Which of the crystals of three elements has the wanted maximum zone-centre phonon frequency without LO shift

We search 11 crystals of three elements for one with a maximum zone-centre phonon frequency without LO shift of 742.94 cm⁻¹. A deviation of up to 10.00 cm⁻¹ is accepted. Each candidate is calculated in turn with PET-OMat-S in UPET. For each candidate, earlier calculations provide the bulk modulus. The table collects these values.

| candidate | structure | bulk modulus (GPa) |
|---|---|---|
| TiNbN2 | P2/m | 270 |
| AlCoCu | Pmmm | 122 |
| Co3Ni4Ge4 | P3m1 | 166 |
| CuAg2O2 | R-3m | 121 |
| Cu2AgIr | Pmm2 | 151 |
| MnCdTe2 | Pmn2_1 | 37 |
| ZrPdGe | half-Heusler | 125 |
| CuSiP2 | I-42d | 89 |
| YInN2 | P-3m1 | 155 |
| AlRe2B2 | Cmmm | 287 |
| ZrHfNi6 | P-6m2 | 178 |

We use a rule from earlier results for crystals of three elements. In these crystals, the maximum zone-centre phonon frequency without LO shift mostly rises with the bulk modulus. So a higher bulk modulus points to a higher maximum zone-centre phonon frequency without LO shift.

The first crystal tried is Co3Ni4Ge4. The result is 312.58 cm⁻¹. The result is too low. The search moves to a higher bulk modulus. The next candidate is AlRe2B2, at 287 GPa. It yields 739.05 cm⁻¹. This crystal meets the target within the tolerance. No further candidates are needed.